# Searching crystals that contain scandium for a chosen minimum direct gap

The question is which of 12 crystals that contain scandium has a minimum direct gap of 4.45 eV, within 0.20 eV. We calculate the minimum direct gap with WC in Quantum ESPRESSO, one candidate at a time. Earlier calculations give us the formation energy for each candidate. They are collected here:

```
candidate         formation energy (eV/atom)
LaScF6 (P-3m1)                         −3.95
La2ScAlO6 (R-3)                        −3.49
ScAlO3 (R-3c)                          −3.27
Sc2GaInN4 (Cmmm)                       −0.98
LuScF6 (P-3m1)                         −4.04
ScInN2 (P4/mmm)                        −0.90
ScAlInN3 (P3m1)                        −1.00
ScNbO4 (P-4m2)                         −3.04
ScAlP2 (P3m1)                          −0.71
Sc2AlInN4 (Cmmm)                       −1.24
ScInO3 (R-3)                           −2.62
LaScAl2O6 (R32)                        −3.28
```

Among crystals that contain scandium, a higher formation energy has mostly gone with a smaller minimum direct gap in earlier results, so we can use the formation energy as a guide. First we calculate ScAlInN3. The result is 2.19 eV. The value is below the target, so we move to ScInO3, with its lower formation energy of −2.62 eV/atom. It gives 3.41 eV. Fitting a straight line through the last two results gives a formation energy near −4.00 eV/atom. We pick LuScF6, at −4.04 eV/atom, the nearest one left, and get 6.17 eV. A straight line through the last two results puts the target at a formation energy of about −3.16 eV/atom. Of the crystals left, ScAlO3 comes nearest with −3.27 eV/atom, and it gives 3.99 eV. The linear estimate says a formation energy of about −3.43 eV/atom. The best match left is La2ScAlO6, with −3.49 eV/atom, and it comes out at 4.47 eV. So this crystal is the match, and the search ends after five runs.